We search 11 crystals of space group P4mm that contain silicon for a formation energy of -0.457 eV/atom. The tolerance is 0.030 eV/atom. Candidates are calculated one after the other with PET-MAD-S 1.6 in UPET. For each candidate, the volume per atom is known from earlier calculations. The values are as follows.

| candidate | volume per atom (Å³) |
|---|---|
| YHfCu2Si4 | 16.4 |
| YVCu2Si4 | 15.1 |
| W2Si3Ge | 13.8 |
| WMoSi2Ge2 | 14.1 |
| YTaCu2Si4 | 15.7 |
| La2Pd3IrSi4 | 18.2 |
| Nb2Mo2Si7Ge | 14.1 |
| NaSr2SiBr | 42.9 |
| Ta2Mo2Si7Ge | 13.9 |
| YNbCu2Si4 | 15.8 |
| Nb2Si2CN | 11.6 |

The choice follows a trend from earlier results for crystals of space group P4mm that contain silicon: where the volume per atom is larger, the formation energy is mostly lower.

For YVCu2Si4, the first candidate, the formation energy is -0.321 eV/atom. Too high, so a crystal with a larger volume per atom is tried: La2Pd3IrSi4, at 18.2 Å³, which gives -1.009 eV/atom. A linear estimate from the last two results points to a volume per atom near 15.7 Å³. The closest remaining candidate is YTaCu2Si4 (15.7 Å³). Its result is -0.379 eV/atom. The last two results suggest, by a linear estimate, a volume per atom of about 16.0 Å³. YNbCu2Si4 is closest among those left, at 15.8 Å³. It yields -0.422 eV/atom. This is too high, so a crystal with a larger volume per atom is next: YHfCu2Si4, with 16.4 Å³. It gives -0.464 eV/atom. This is the crystal sought. In total, five runs were made.